Among 11 crystals that contain nickel, we seek one whose volume per atom is 7.9 Å³ within 0.2 Å³, calculating candidates one by one with PBE in VASP. For each candidate, the mean atomic mass is available beforehand, as shown below.

| candidate | mean atomic mass (u) |
|---|---|
| LaNi9Si2 (I4_1/amd) | 60.28 |
| AlCoNiRu (F-43m) | 61.42 |
| Ti2NiCu3W2 (I4mm) | 89.09 |
| NiSbP (P2_13) | 70.48 |
| V6Ni7Si2 (Fd-3m) | 51.51 |
| CoNiB2 (Pmc2_1) | 34.81 |
| Ni6SiGeSn (P-6) | 63.51 |
| Co2Ni2Si7Ge (Fmm2) | 42.04 |
| Li3Ni2SbO6 (C2/m) | 29.66 |
| MnFeNi3Pd3 (P4mm) | 75.77 |
| CrNiB3 (Cmcm) | 28.62 |

The choice is guided by earlier results for crystals that contain nickel, in which the volume per atom is mostly larger where the mean atomic mass is higher.

1. Starting with Co2Ni2Si7Ge, one obtains a volume per atom of 13.3 Å³.
2. The value lies above the target, and CrNiB3, whose mean atomic mass of 28.62 u is lower, is tried next. The result is 7.8 Å³.

The target of 7.9 Å³ is matched to within the tolerance, and the search among the crystals stops here.